At which shear strain ε_xy does the energy above the undeformed crystal of Rh (fcc) equal 7.1 meV/atom, within 0.7 meV/atom? The question is answered by PBEsol calculations in the unnamed code. The setting can take only the values +0.29, +0.57, +0.86, +1.14, +1.43, +1.71 and +2 %, and no others are available for calculation.

The initial run is made at +0.57 % and gives 1.1 meV/atom.

At this stage the result was too low. It is known that the energy rises as the crystal is deformed further. Accordingly, the search moved to +0.86 %, where the calculated value was 2.6 meV/atom.

The next run continues in the same direction, to +1.43 %, as the last step did not go far enough. It gives 7.2 meV/atom.

This result lies within the tolerance, and the search ended.